## Which of the crystals that contain calcium has the wanted band gap?

The task is to find, among 11 crystals that contain calcium, a crystal whose band gap is 3.443 eV to within 0.200 eV. I run PBEsol+D3(BJ) calculations in GPAW for one candidate after another. The crystal structures used here had already been relaxed with r2SCAN.

The table below gives the mean atomic mass of each candidate, which is known in advance.

| candidate | structure | mean atomic mass (u) |
|---|---|---|
| Ca3ZnO4 | P-6m2 | 31.2 |
| CaCdSi2O6 | C2/c | 30.5 |
| CaSnBi2 | P4/mmm | 144.2 |
| Ca3SnO | Pm-3m | 51.0 |
| CaMgSi2O6 | C2/c | 21.7 |
| CaBi2 | Cmcm | 152.7 |
| CaZn2CdO4 | P3m1 | 43.4 |
| CaSnPb2 | P4/mmm | 143.3 |
| BaCaGe2H4O8 | I-4 | 28.4 |
| CaBe2P2 | P-3m1 | 24.0 |
| CaI2 | Pnnm | 98.0 |

Among crystals that contain calcium, a higher mean atomic mass mostly goes with a smaller band gap, as earlier results show. This tells me which candidate to try.

My first calculation is for BaCaGe2H4O8, and it gives 4.201 eV.

Since the value is too high, I choose a crystal with a higher mean atomic mass, namely Ca3SnO at 51.0 u. Its result is 0.000 eV.

The linear estimate from the last two results is a mean atomic mass of about 32.5 u. Among the remaining crystals, Ca3ZnO4 with 31.2 u is nearest, and its result is 2.057 eV.

Since the value is too low, I choose a crystal with a lower mean atomic mass, namely CaCdSi2O6 at 30.5 u. Its result is 3.549 eV.

That matches the target of 3.443 eV, and I stop after four runs.